**Finding the biaxial strain in its plane at which Hf2TaSe6 (single layer) reaches a chosen film height**

This part asks at which biaxial strain in its plane the film height of Hf2TaSe6 (single layer) comes to 3.11 Å, with a tolerance of 0.01 Å. To answer this, calculations were run with MACE-MPA-0 in MACE. Only a fixed set of settings is available for the runs, namely 0, +0.8, +1.6 and +3.2 %.

At 0 %, the first calculation gives 3.20 Å. Since the first result was too high and it came from the setting at the very end of the range, the search had to move in the only direction left. This led to +0.8 %, which gave 3.18 Å. Following a straight line through the last two points, the target should be reached at about +3.60 %. At +3.2 %, the closest setting available, the result is 3.11 Å. With this value inside the tolerance, the search is finished.